Among 14 crystals of space group Amm2 that contain silicon, which one has a density of 7.02 g/cm³ (within 0.20 g/cm³)? We compute candidates singly with MACE-MPA-0 in MACE.

The candidates and their known mean atomic masses:

```
candidate     mean atomic mass (u)
SiGe                            50
ZrTiSi4                         42
PdPt3Si2                       125
Si3SnC4                         31
Sc2SiGe                         48
Pd5PtSi3                        90
La2PdPtSi4                      86
PdWMoSi3                        78
MnWSi2                          74
Ti2Mo2Si5Ge3                    54
NbWSi3Ge                        72
Hf2Co3Si3Ge                     77
ZrTa2NbSi8                      64
Ni2Pd4Si3                       70
```

Earlier results for crystals of space group Amm2 that contain silicon show that those with a higher mean atomic mass mostly have a higher density. We use this to guide the choice.

We start with Hf2Co3Si3Ge, which gives 9.04 g/cm³. Since the value is too high, we choose ZrTa2NbSi8, with a lower mean atomic mass of 64 u, and obtain 7.01 g/cm³. The result satisfies the target 7.02 g/cm³, so the search ends here. It takes two runs.